At which pressure does the density of HC5SIO (P2_1/c) reach 2.943 g/cm³, within 0.040 g/cm³? We answer this with r2SCAN+D4 calculations in the unnamed code. Runs can be performed at 0, 1.5, 3, 4.5 and 6 GPa, but not at any intermediate setting.

The first calculation, at 0 GPa, yields 2.665 g/cm³. Given that pressure raises the density, we step from a result that is too low to 3 GPa. There we find 3.130 g/cm³. Fitting a straight line to the last two runs gives about 1.8 GPa. Running at 1.5 GPa, the nearest setting, yields 2.949 g/cm³. The result falls within the tolerance, and no further runs are needed.

All the runs described above appear in the following table, in the order in which they were made.

\begin{tabular}{lr}
\hline
pressure (GPa) & density (g/cm³) \\
\hline
0 & 2.665 \\
3 & 3.130 \\
1.5 & 2.949 \\
\hline
\end{tabular}